Among 10 crystals that contain iron, one with a net spin moment per atom of 1.003 μB, within 0.070 μB, was sought. Each candidate was calculated in turn with r2SCAN in the unnamed code. Before these calculations, all structures were relaxed with PBEsol. For each candidate, the density of states near the Fermi level from earlier calculations is given here.

| candidate | structure | DOS within 0.2 eV of the Fermi level (states/eV per atom) |
|---|---|---|
| FeNiB2 | Amm2 | 0.263 |
| Fe3CoNiPd | Cm | 0.751 |
| FeNiP4 | P2/m | 0.144 |
| Fe3Ge2 | P-6m2 | 0.535 |
| Fe6AuPt | P4/mmm | 0.954 |
| YScFe4 | F-43m | 0.747 |
| MnFe2Co2 | Imm2 | 0.903 |
| MnFeCo2Ni4 | Pmm2 | 0.606 |
| MnFeNi3Pd3 | Pmmm | 0.462 |
| Fe3TeO6 | R3 | 0.454 |

For crystals that contain iron, earlier results indicated that the net spin moment per atom is mostly larger where the density of states near the Fermi level is higher. This was used to pick candidates.

The first candidate was Fe3CoNiPd, with a net spin moment per atom of 1.872 μB. This was too high, so a crystal with a lower density of states near the Fermi level came next: Fe3TeO6, with a density of states near the Fermi level of 0.454 states/eV per atom. It gave 0.415 μB. From the last two results, a straight line pointed to a density of states near the Fermi level of about 0.574 states/eV per atom. The remaining crystal closest to this was MnFeCo2Ni4, with 0.606 states/eV per atom. Its result was 1.552 μB. A straight line through the last two results put the target at a density of states near the Fermi level of about 0.533 states/eV per atom. Of the crystals left, Fe3Ge2 came nearest (0.535 states/eV per atom), and it gave 1.305 μB. A linear estimate from the last two results placed the target near a density of states near the Fermi level of 0.448 states/eV per atom. The closest remaining candidate was MnFeNi3Pd3, at 0.462 states/eV per atom, which gave 1.288 μB. The search closed without a result. From the values obtained and the rule that guided the choice of candidates, the density of states near the Fermi level sought lay between 0.454 states/eV per atom and 0.462 states/eV per atom. Of the candidates still untried, none fell between these limits. Among the crystals computed, MnFeNi3Pd3 was closest, at 1.288 μB.